We want the mean nearest-neighbour distance of Si3Ge2Sn (P3m1) to come to 2.4476 Å, give or take 0.0030 Å, and we look for the biaxial strain in the (10-10) plane that does this. Each run is a PBEsol calculation in VASP 6.6.1. We can only run the calculation at the following settings: -2.4, -1.2, 0, +1.2 and +2.4 %.

We begin with 0 %, which gives 2.4267 Å. At this point the value is too low. Recall that stretching a crystal usually moves its atoms apart. Following this, we move to +1.2 %, which gives 2.4377 Å. A straight line through the last two runs reaches the target at about +2.3 %. The nearest setting available is +2.4 %, and it gives 2.4497 Å. This matches the target of 2.4476 Å within the tolerance, so the search stops after three runs.